Calculations with SevenNet-l3i5+D3(BJ) in SevenNet 0.13.0 were used to find the share of Se replaced by S giving Bi2TeSe2 (R-3m) a lattice parameter b of 4.1867 Å, within 0.0040 Å. Only the settings 0, 25, 50, 75 and 100 % were available for the runs.

The search began at 25 %, which gave 4.2028 Å.

The result exceeded the target, but a single run gave no direction. A second run at 50 % gave 4.1842 Å.

This was close enough to 4.1867 Å, and the search was closed after two runs.

Interpolated between the runs, exactly 4.1867 Å would have been reached at about 46.6 %.